**Finding the biaxial strain in the (0001) plane at which SiO2 (P3_121) reaches a target density**

For SiO2 (P3_121), we look for the biaxial strain in the (0001) plane that gives a density of 2.641 g/cm³ within 0.007 g/cm³. Each run is a calculation with PBEsol in Quantum ESPRESSO. Calculations can be carried out only at the following settings: -3, -2, -1 and 0 %.

At 0 %, the calculation yields 2.594 g/cm³. The value obtained so far is too low. Since stretching a crystal usually lowers its density, the next run uses -2 %, which gives 2.691 g/cm³. A straight line through the last two runs reaches the target at about -1.0 %. The nearest available setting is -1 %, which gives 2.642 g/cm³. This result lies within the tolerance of the target, and the search ends here.